# Screening crystals of space group Amm2 for a chosen maximum zone-centre phonon frequency without LO shift

The task: find which of 10 crystals of space group Amm2 reaches a maximum zone-centre phonon frequency without LO shift of 726.21 cm⁻¹, within 20.00 cm⁻¹, calculating one candidate at a time with PBEsol in the unnamed code.

The table lists the known mean atomic mass of every candidate.

| candidate | mean atomic mass (u) |
|---|---|
| Al4As3P | 45 |
| Al4SbAs3 | 57 |
| KLaZr2O6 | 46 |
| In4SbAs3 | 101 |
| La2InSi | 105 |
| ZrHfTi2Si8 | 49 |
| Zr2TiSn3O9 | 49 |
| Ga4SbAs3 | 78 |
| Al3InN4 | 31 |
| HfTiPb2O6 | 74 |

The choice is guided by earlier results for crystals of space group Amm2: where the mean atomic mass is higher, values of maximum zone-centre phonon frequency without LO shift are mostly lower. Calculated first, In4SbAs3 gives 210.54 cm⁻¹. The value is too low, so KLaZr2O6 is tried next for its lower mean atomic mass of 46 u. It gives 746.11 cm⁻¹. This crystal is the one looked for, found after two runs.